**Which of the crystals of space group R3 that contain oxygen has the minimum direct gap we need**

I went looking among 11 crystals of space group R3 that contain oxygen for one with a minimum direct gap of 6.5 eV (tolerance 0.2 eV), running VASP with G0W0@PBE on one candidate after another. Before these calculations I had relaxed the crystal structures with r2SCAN.

These are the candidates, each with its known mean atomic mass:

```
candidate  mean atomic mass (u)
ZnCdSi2O6                    33
Zn2GeSnO6                    42
ZnCdSn2O6                    51
Li2TaNbO6                    38
Sc3GaO6                      30
Sc2GaInO6                    37
GaIn3O6                      51
LaYScAlO6                    40
YAl3O6                       27
ZnCdGe2O6                    42
HfZn2SnO6                    52
```

Among crystals of space group R3 that contain oxygen, a higher mean atomic mass has mostly gone with a smaller minimum direct gap in earlier results. I let that steer which candidate to try.

The first candidate was Sc2GaInO6. Its minimum direct gap is 4.7 eV. As the last result was too low, the search moved to a lower mean atomic mass and took Sc3GaO6 (30 u), giving 6.6 eV. The calculation for Sc3GaO6 gives 6.6 eV, which meets the target. That was after two runs.